Setting the electron affinity of Sb2SeS2 (single layer) through the biaxial strain in its plane

For Sb2SeS2 (single layer), the aim is to find the biaxial strain in its plane at which the electron affinity becomes 4.560 eV, within 0.020 eV. This was done with PBEsol+D3(BJ), using VASP. The relaxation of the structures was done separately, with r2SCAN, before these calculations. I should say that runs are possible at -1.5, 0, +1.5 and +3 % and at nothing in between.

The first setting tried was +1.5 %, and it gave 4.476 eV. That is too low, and from one run alone it isn't clear which way to go, so the second run was at +3 %. It gave 4.567 eV. This result is close enough to 4.560 eV, so no further runs are needed. The search took two runs in total.